Among 10 crystals of space group I4/m, one with a Debye temperature within 10 K of 575 K is sought. Calculations are performed with PET-OMat-S in UPET for a single candidate at a time. The following table gives the known mean atomic mass for every candidate.

```
candidate  mean atomic mass (u)
Fe4Ni                     56.41
Pt4W                     192.83
Ba2CuWSe6                 99.59
Ba2VBiO6                  63.06
Ag4TeSe5                  95.39
CrNi4                     57.35
Hf5P4C                   102.84
CrPd4                     95.54
CrPt4                    166.46
Nb4CN4                    48.85
```

Since earlier results for crystals of space group I4/m show a lower Debye temperature mostly where the mean atomic mass is higher, the candidates are chosen with this in view.

1. The first calculation, for Fe4Ni, gives 411 K.
2. Since the result is too low, the search moves to a lower mean atomic mass. The candidate Nb4CN4, whose mean atomic mass is 48.85 u, gives 581 K.

This crystal therefore meets the target of 575 K, and the search concludes after two runs.